Target for Zn6Hg2SeS7 (P3m1): a strain normal to the plane of 0.946 %, within 0.200 %. I change the biaxial strain in the (11-20) plane and calculate each setting with SevenNet-0 in SevenNet. The settings open to me are -2, -1, +1 and +2 %, and nothing else.

The first run, at +2 %, gives -1.764 %. So far the result is too low. I know that a crystal that is stretched in a plane usually gets thinner across it, so the next setting to try was +1 %. It gave -0.913 %.

The linear estimate from the last two runs is about -1.2 %. I used -1 %, the closest setting, and got 0.980 %. Good enough: the result is within tolerance, and I made three runs in total.